The question addressed here is which of 10 crystals of space group P4mm reaches a refractive index of 2.31, allowing a deviation of 0.04. Candidates were calculated singly with PBEsol in VASP. The table below gives, for each candidate, the minimum direct gap obtained in earlier calculations.

| candidate | minimum direct gap (eV) |
|---|---|
| CaNbNO2 | 1.860 |
| TiGeO3 | 2.591 |
| MgHfO3 | 2.295 |
| CsKIBr | 3.961 |
| Ti2SnPbO6 | 2.112 |
| Sr2Cu2SeSF2 | 1.468 |
| NaInBrCl | 2.413 |
| CsKHCl | 3.186 |
| SrMgTi2O6 | 2.291 |
| Ba2ZrTiO6 | 2.405 |

In earlier results for crystals of space group P4mm, crystals with a larger minimum direct gap have mostly shown a lower refractive index. This observation is used to choose among the candidates.

The search begins with NaInBrCl, which gives 2.22. The next candidate is SrMgTi2O6, selected for its smaller minimum direct gap of 2.291 eV, since the previous value was too low. Its result is 2.24. As the result falls short of the target, the search moves to a smaller minimum direct gap. The next candidate, CaNbNO2 (1.860 eV), yields 2.32. Since the value is within the tolerance, this crystal is identified as the one sought, and no further candidates need to be examined.